Suppose we need the density of InAs (zinc blende) to be 5.311 g/cm³, to within 0.020 g/cm³. At which share of In replaced by Ga does that happen? Calculations with PBEsol in SIESTA can tell us. In this tutorial, the only settings we can run are 0, 25, 50, 75 and 100 %.

Our first try is at 50 %, and it gives 5.342 g/cm³. Since the result is too high and a single run cannot show the direction, we try 100 % next, which gives 5.167 g/cm³. Since the results at 50 % and 100 % fall on either side of the target, 75 % is a sensible next step. It gives 5.266 g/cm³. No setting gives a result within the tolerance. The two neighbours 50 % and 75 % have results on either side of the target of 5.311 g/cm³, and 50 % is the closer of them with 5.342 g/cm³. A straight line between the two results would meet the target at about 60 %.

To keep track of what we did, the next table gathers each run in the order it was made.

```json
[
  {"share replaced (%)": 50, "density (g/cm³)": 5.342},
  {"share replaced (%)": 100, "density (g/cm³)": 5.167},
  {"share replaced (%)": 75, "density (g/cm³)": 5.266}
]
```